Setting the volume per atom of Si2SnC (Pmm2): a search over pressure

The question is which pressure brings the volume per atom of Si2SnC (Pmm2) to 16.446 Å³, within 0.070 Å³. Calculations with r2SCAN in VASP answer it. Runs are available only at 0, 1.5, 3 and 4.5 GPa.

The first run, at 0 GPa, gives 17.439 Å³. The result so far is too high, and pressure lowers the volume per atom. This points to 3 GPa, which gives 16.439 Å³. This meets the target. Result: 3 GPa, 16.439 Å³, after two runs.